We searched 12 crystals that contain indium for a crystal whose band gap equals 0.636 eV to within 0.060 eV, calculating one candidate at a time with PBEsol in FLEUR. Prior to these calculations, the structures were relaxed with PBE. The table below lists the mean atomic mass, known in advance for each candidate.

\begin{tabular}{lr}
\hline
candidate & mean atomic mass (u) \\
\hline
ScGaIn2O6 (P-6m2) & 44 \\
Y2ScInN4 (R3m) & 49 \\
Al2InN3 (P-3m1) & 35 \\
AlInBiAs (R3m) & 106 \\
AlInCu2O4 (P2/m) & 42 \\
LiInO (P4/mmm) & 46 \\
Nb3In (Pm-3n) & 98 \\
In7Au4Bi (Amm2) & 150 \\
Al4InP5 (R3m) & 38 \\
LuInCu2 (Heusler) & 104 \\
ScInN2 (P4/nmm) & 47 \\
In2O3 (Pbcn) & 56 \\
\hline
\end{tabular}

Among crystals that contain indium, earlier results showed that the band gap was mostly smaller where the mean atomic mass was higher, and candidates were chosen accordingly.

1. The initial candidate, Al2InN3, gave a band gap of 2.305 eV.
2. As the last result was too high, the search moved to a higher mean atomic mass and took AlInBiAs (106 u), giving 0.000 eV.
3. From the last two results, a straight line indicated a mean atomic mass of about 86 u. Of the crystals not yet calculated, Nb3In (98 u) was closest and gave 0.000 eV.
4. As the last result was too low, the search moved to a lower mean atomic mass and took In2O3 (56 u), giving 0.654 eV.

This value agreed with the target of 0.636 eV within the tolerance, and the crystal was taken as the one sought.